Sought here is a crystal among 12 crystals that contain calcium with a band gap of 1.61 eV, within 0.20 eV. Values come from LDA in ABINIT, one candidate at a time.

From earlier calculations, each candidate has a known volume per atom:

| candidate | structure | volume per atom (Å³) |
|---|---|---|
| SrCaHf2O6 | P4/mmm | 13.1 |
| CaSnO3 | P4mm | 12.9 |
| SrCaF4 | P4/mmm | 13.8 |
| CaGe2 | R-3m | 22.5 |
| CaSi | Cmcm | 22.2 |
| CaPd2As2 | I4/mmm | 18.0 |
| CaZnSi2O6 | C2/c | 10.6 |
| SrCaZr2O6 | Imm2 | 12.9 |
| CaFe2As2 | I4/mmm | 15.2 |
| CaPd5 | P6/mmm | 16.9 |
| CaSnO3 | Amm2 | 12.9 |
| CaCdSi2O6 | C2/c | 11.6 |

Among crystals that contain calcium, earlier results show that a larger volume per atom mostly goes with a smaller band gap, and the choice follows this.

For CaPd2As2, the first candidate, the band gap is 0.00 eV. Too low. Turning to a smaller volume per atom, the next candidate is CaFe2As2 (15.2 Å³), which gives 0.00 eV. Since the result falls short of the target, CaSnO3 (P4mm) follows, with a smaller volume per atom of 12.9 Å³, and yields 1.69 eV. That matches the target of 1.61 eV, so this is the crystal the search was looking for. Total: three runs.